The pressure at which In2Co (Fddd) reaches a given volume per atom

At which pressure does the volume per atom of In2Co (Fddd) reach 18.7 Å³, within 0.1 Å³? Calculations with PET-OMat-S in UPET 0.3.1 answer this. Calculations are available only at the following settings: 0, 2.5, 5, 7.5 and 10 GPa.

Starting at 7.5 GPa, we find 17.3 Å³. It helps here to recall that pressure lowers the volume per atom. The value obtained so far is too low, so the next run uses 5 GPa, on the side this indicates, and yields 17.7 Å³.

A linear estimate from the last two runs places the target near -1.3 GPa. We take the nearest available setting, 0 GPa, and obtain 18.7 Å³. This lies within the tolerance of the target, so the search ends after three runs.